The question addressed by these r2SCAN calculations in VASP is at which pressure the minimum direct gap of LiI (rock salt) equals 5.41 eV, within a tolerance of 0.02 eV. Runs can be performed at 0, 0.5, 1 and 2 GPa, and at no settings in between.

At 2 GPa, the first calculation gives a value of 5.59 eV.

The opening run sat at one end of the available settings, and the value it produced was too high. The remaining candidates all lie on one side, so 1 GPa comes next. Its result is 5.42 eV. That value is close enough to the target of 5.41 eV, and no further runs are needed.